The task is to find the strain along [010] under uniaxial stress at which Ba2CuO3 (Immm) has a mean nearest-neighbour distance of 2.2034 Å, allowing a deviation of 0.0006 Å. To do so, we perform calculations with PBEsol in SIESTA 5.4.2. In the present case, a calculation can be run at -2.4, -1.2, 0, +1.2 and +2.4 % only.

A first calculation is made at 0 %. The result is 2.1966 Å.

So far the result is too low. To find out which direction raises it, we try +2.4 % and obtain 2.1922 Å.

If we draw a straight line through the last two runs, it meets the target at roughly -3.7 %. We therefore take the nearest available setting, -2.4 %, and obtain 2.2034 Å.

Since this value is close enough to the target of 2.2034 Å, the search is complete. It took three runs.